The aim was to identify, among 12 crystals that contain lanthanum, a crystal whose maximum zone-centre phonon frequency without LO shift is 727 cm⁻¹ to within 30 cm⁻¹, with each candidate calculated in turn by PET-OMat-S in UPET 0.3.1.

From earlier calculations, the bulk modulus is available for all candidates. These values are listed below.

```
candidate      structure  bulk modulus (GPa)
La2GaIn           P4/mmm               48.53
La2Co2I            P-6m2               50.79
LaPd2As2          P4/mmm               91.00
La3Al2FeO9          Cmmm              163.06
LaIn2Ni             Cmmm               68.58
La2ZnSiO6         P4/mmm              169.44
LaFe3Si2          P6/mmm              117.75
La2NiSiO6         P4/mmm              175.07
LaGdAu4            F-43m               87.57
La2TiGaO6         P4/mmm              174.54
LaPtBi      half-Heusler               77.99
La2CuAg           P4/mmm               50.23
```

For crystals that contain lanthanum, earlier results indicate that the maximum zone-centre phonon frequency without LO shift is mostly higher where the bulk modulus is higher. We use this to guide the choice. For the first candidate, La2ZnSiO6, the calculation gives 870 cm⁻¹. The value lies above the target, and the next candidate, La3Al2FeO9, has a lower bulk modulus of 163.06 GPa. It yields 733 cm⁻¹. As this value agrees with 727 cm⁻¹ within the tolerance, this is the crystal sought, and the search ends here.